Calculations with PBEsol in VASP 6.6.1 were used to determine the pressure at which Cs3LuBr3Cl3 (R3m) attains a band gap of 4.48 eV, within 0.01 eV. Only the settings 0, 0.5, 1 and 1.5 GPa are accessible in the present set of runs.

Our initial setting of 0 GPa gives 4.35 eV. 1 GPa was tried next, because the first run, made at the end of the range of settings, gave a value that was too low and left candidates on one side only. It gave 4.44 eV. Linear estimation from the last two results places the target near 1.44 GPa, so we ran 1.5 GPa, which yields 4.48 eV. After three runs, the setting 1.5 GPa gives 4.48 eV, which meets the target of 4.48 eV.